We search 11 crystals of space group I-4m2 for one with a minimum optical phonon frequency of 89 cm⁻¹. A deviation of up to 3 cm⁻¹ is accepted. Each candidate is calculated in turn with PBEsol in VASP 6.6.1.

We already have the bulk modulus of each candidate from earlier calculations. The values are as follows.

```
candidate  bulk modulus (GPa)
ZnHg2Se3                55.44
Al3As2P                 76.96
Mg2ZnTe3                40.40
Al2InP3                 79.98
Mg3Hg2S5                58.72
CdHg2S3                 60.61
Al2InSbP2               67.26
InB2P3                 119.77
Ga4InAs5                66.06
Ge5C                    87.07
Al2BAsP2                97.44
```

Among crystals of space group I-4m2, a higher bulk modulus mostly goes with a higher minimum optical phonon frequency. Earlier results show this. We use it to choose the next candidate.

The search begins with Ga4InAs5, which gives 46 cm⁻¹. Since the result is too low, the next candidate has a higher bulk modulus. It is Al2BAsP2, whose bulk modulus is 97.44 GPa. The calculation gives 91 cm⁻¹. This is within the tolerance of the target. This crystal is the one we were looking for.